**Finding a crystal with a given elastic constant C11 among crystals that contain zirconium**

We have 14 crystals that contain zirconium. We want one with an elastic constant C11 of 292.80 GPa, give or take 10.00 GPa. Each candidate is calculated separately with PET-OMat-S in UPET.

The next table shows one known value per candidate. It is the mean nearest-neighbour distance, taken from earlier calculations.

\begin{tabular}{lrr}
\hline
candidate & structure & mean nearest-neighbour distance (Å) \\
\hline
ZrFe2Sn & Heusler & 2.702 \\
ZrHfRuN3 & P3m1 & 2.202 \\
Zr5SiN8 & I-4 & 1.939 \\
ZrCdBi2 & R-3m & 3.247 \\
Zr4Co4Sb3As & P-43m & 2.603 \\
ZrAl3 & I4/mmm & 2.841 \\
ZrHfCu2Si4 & P4mm & 2.551 \\
Zr3Hf2N5 & I4/mmm & 2.265 \\
BaZrAl2O6 & P4/mmm & 2.017 \\
ZrCoAs & half-Heusler & 2.527 \\
CaZrPt4 & F-43m & 2.837 \\
ZrAs & rock salt & 2.735 \\
Zr3TaN4 & R-3m & 2.260 \\
ZrHf4TiSi2O16 & P-4m2 & 1.822 \\
\hline
\end{tabular}

The mean nearest-neighbour distance is a good guide here. For crystals that contain zirconium, earlier results show that a larger mean nearest-neighbour distance mostly means a lower elastic constant C11. We choose candidates with this in mind.

The search starts at ZrHf4TiSi2O16. There the elastic constant C11 is 346.88 GPa. The value lies above the target. The next candidate should have a larger mean nearest-neighbour distance. BaZrAl2O6 has 2.017 Å, and it gives 297.69 GPa. This crystal is the one we wanted. The search ends after two runs.